## Search over biaxial strain in the (0001) plane for a target density in BaMo6S8 (R-3)

Which biaxial strain in the (0001) plane gives BaMo6S8 (R-3) a density of 5.50 g/cm³, within 0.01 g/cm³? Runs with MACE-MPA-0 in MACE 0.3.16 are used to find it. Runs are available only at -1.5, -1, -0.5 and 0 %.

Starting at 0 %, the calculation gives 5.37 g/cm³. The last result was too low. The next setting was chosen on the side indicated by a known effect. That effect is that stretching a crystal usually lowers its density. With -1 %, the value is 5.46 g/cm³. A straight line through the last two runs reaches the target at about -1.44 %. The nearest available setting is -1.5 %. It gives 5.50 g/cm³. The target of 5.50 g/cm³ is reached within the tolerance. The search ends here after three runs.